### Crystals of space group P-6m2 that contain oxygen and their densities of states near the Fermi level: finding the one we needed

We had 9 crystals of space group P-6m2 that contain oxygen and wanted one with a density of states near the Fermi level of 0.754 states/eV per atom, give or take 0.030 states/eV per atom. Each candidate took its own PBEsol calculation in VASP, one after the other.

Earlier calculations had already given us the mean nearest-neighbour distance of all the candidates. They are listed here.

| candidate | mean nearest-neighbour distance (Å) |
|---|---|
| Y2MoN2O2 | 2.152 |
| ZnAl2GeO6 | 1.854 |
| Li2ZrMoO4 | 2.065 |
| Ga2CdSnO6 | 2.020 |
| Zr2SnO3 | 2.312 |
| ScTaGeO | 2.403 |
| Ru2CO | 2.094 |
| Sc2CuSO3 | 2.068 |
| Sc2PdSO3 | 2.107 |

We relied on a trend from earlier results for crystals of space group P-6m2 that contain oxygen: a larger mean nearest-neighbour distance mostly came with a higher density of states near the Fermi level.

1. We started with Li2ZrMoO4, which gave 0.653 states/eV per atom.
2. It was too low, so we went for a crystal with a larger mean nearest-neighbour distance. That was Sc2PdSO3, at 2.107 Å, and it came out at 0.483 states/eV per atom.
3. Against the rule, Sc2PdSO3 ended up further from the target, a reminder that mean nearest-neighbour distance was not everything. We carried on. Since the result was below the target, we moved to a larger mean nearest-neighbour distance and took Zr2SnO3 (2.312 Å), which gave 0.516 states/eV per atom.
4. The value was too low. Next came ScTaGeO, a crystal with a larger mean nearest-neighbour distance (2.403 Å), and it gave 0.754 states/eV per atom.

That matched the target of 0.754 states/eV per atom, and the search ended after four runs.